The task was to find a crystal with a minimum direct gap of 5.124 eV, within 0.100 eV, among 10 crystals that contain germanium. Calculations used r2SCAN+rVV10 in VASP, one crystal after another. We did not relax the structures here. That had been done earlier with r2SCAN.

Each candidate came with a known mean atomic mass, shown below.

| candidate | mean atomic mass (u) |
|---|---|
| ZrGe3Sn2O9 (Cmmm) | 46 |
| Zr2SiGeO8 (I-4) | 34 |
| CsGeI3 (Pnma) | 117 |
| TiSi2GeO8 (P3m1) | 25 |
| MnGeO3 (R-3) | 35 |
| Si2Ge3Sn (Cc) | 65 |
| HfSi2GeO8 (P3m1) | 36 |
| GeSn3O8 (Pmmm) | 46 |
| SiGeSnO6 (P2) | 35 |
| ZrSi2GeO8 (P3m1) | 29 |

Earlier results for crystals that contain germanium showed a pattern. Those with a higher mean atomic mass mostly had a smaller minimum direct gap. This guided the choice. A first calculation on HfSi2GeO8 gave a minimum direct gap of 4.639 eV. This was too low. We picked ZrSi2GeO8, with a lower mean atomic mass of 29 u. The result was 4.654 eV. The result was below the target. We chose TiSi2GeO8, whose mean atomic mass was lower at 25 u. It gave 5.058 eV. That result lay within the tolerance. This was the crystal looked for, found after three runs.